The task is to find the thickness of a film with (110) faces at which InAs (zinc blende) has an ionisation energy of 4.93 eV, to within 0.01 eV. The calculations use PBEsol in VASP. Keep in mind that the structures were not relaxed with the same method: the relaxation was done with PBE. Our choice is restricted to 4.4, 8.8, 13.1 and 17.5 Å, because these are the only settings at which a run can be done.

Our first calculation is at 4.4 Å. It gives 5.14 eV. With the first run at one end of the range giving too high a value, the search can only continue toward the other end. The next step is 8.8 Å, which yields 4.93 eV. This matches the target of 4.93 eV within the tolerance, so the search stops after two runs.